Of 12 crystals that contain titanium, one is sought whose formation energy comes to −2.9542 eV/atom, within 0.1000 eV/atom. Each candidate is calculated in turn with SevenNet-l3i5 in SevenNet. From earlier calculations, the candidates have the following values of mean nearest-neighbour distance:

| candidate | structure | mean nearest-neighbour distance (Å) |
|---|---|---|
| BaTiO3 | Amm2 | 2.070 |
| TiZn | CsCl type | 2.726 |
| ZrHfTi2O8 | P422 | 1.930 |
| La3TiO6 | P-62m | 2.130 |
| TiO2 | P3_121 | 1.823 |
| Ti2PtRh | P4/mmm | 2.731 |
| Hf2TiNbO8 | Cmm2 | 2.044 |
| TiGe2SnO6 | P4/mmm | 2.115 |
| HfTi3S8 | Cmmm | 2.395 |
| Ti2MoN3 | Immm | 2.124 |
| Ca3TiAs2C | P-6m2 | 2.642 |
| BaSrZrTiO6 | F-43m | 2.185 |

Among crystals that contain titanium, a larger mean nearest-neighbour distance has mostly gone with a higher formation energy in earlier results, and the search uses this as a guide.

Starting with Ti2MoN3, the result is −1.2235 eV/atom.

Too high, so the search moves to a smaller mean nearest-neighbour distance. The choice is TiO2, with 1.823 Å, which gives −3.0089 eV/atom.

This crystal meets the target of −2.9542 eV/atom within the tolerance and is the one that was looked for.